Selecting among crystals of two elements by Fermi velocity

The task is to find, among 11 crystals of two elements, a crystal whose Fermi velocity is 10.4 ×10⁵ m/s within 0.1 ×10⁵ m/s. Each candidate is calculated in turn with PBE+D3(BJ), using the unnamed plane-wave code. The table below lists the mean atomic mass of every candidate, known beforehand.

| candidate | mean atomic mass (u) |
|---|---|
| VS2 (R-3m) | 38.35 |
| WSe3 (ReO3 type) | 105.19 |
| SiTe2 (CdI2 type) | 94.43 |
| CuBr2 (P4/mmm) | 74.45 |
| TaS2 (fluorite) | 81.69 |
| PtAs2 (P-3m1) | 114.97 |
| InS (P6_3/mmc) | 73.44 |
| CoS (P4/nmm) | 45.50 |
| CuCl2 (CdI2 type) | 44.82 |
| HgSe (NiAs type) | 139.78 |
| NbRu3 (Cu3Au type) | 99.03 |

The choice of candidate rests on a trend from earlier results for crystals of two elements. Those with a higher mean atomic mass mostly show a higher Fermi velocity. First comes CuCl2, whose Fermi velocity is 1.3 ×10⁵ m/s. Below the target: the next choice is PtAs2, with a higher mean atomic mass of 114.97 u, giving 10.4 ×10⁵ m/s. This is the crystal sought. It was found after two runs.